**Search over strain along [11-20] under uniaxial stress for a target minimum direct gap of Sc3AlN4 (R-3m)**

Search over strain along [11-20] under uniaxial stress for Sc3AlN4 (R-3m). Target minimum direct gap: 2.03 eV within 0.01 eV. Each run is an LAK calculation in VASP. Before these calculations, the geometries were relaxed with PBE. The choice is limited to -1.5, -1, -0.5 and 0 %. Runs at other settings are not possible.

The search starts at 0 %, which gives 2.15 eV.

An extreme setting was used for the first run. The value it gave was too high. The search can only move one way from there. -0.5 % came next. It gave 2.11 eV.

Drawing a straight line through the two latest runs points to about -1.50 %. So the next run is at -1.5 %, which gives 2.03 eV.

The target was 2.03 eV. This result is within the tolerance. No further runs are needed.